Calculations with PBE in Quantum ESPRESSO are used to locate the strain along [11-20] under uniaxial stress at which BeO (wurtzite) has a volume per atom of 7.03 Å³, within 0.01 Å³. Calculations are available only at 0, +1, +2 and +3 %.

A first calculation at +1 % yields 7.07 Å³. It is known that stretching a crystal usually gives it more volume. Given a result that is too high, the search continued with 0 %, which gave 7.03 Å³. This meets the target 7.03 Å³ within the tolerance, and no further run is needed.